The question here is at which pressure the lattice parameter a of Si3Ge2SnC2 (Cmm2) reaches 6.09 Å, within 0.01 Å. I answered it with GFN1-xTB calculations in tblite. I could run the calculations only at the following settings: 0, 2.5, 5 and 7.5 GPa.

The starting point was 0 GPa, where the value came out as 6.19 Å.

It is known that pressure usually shortens the lattice parameters. Because the current value was too high, this pointed to 5 GPa as the next setting, and the run there gave 6.09 Å. The result meets the target of 6.09 Å within the tolerance, which ended the search after two runs.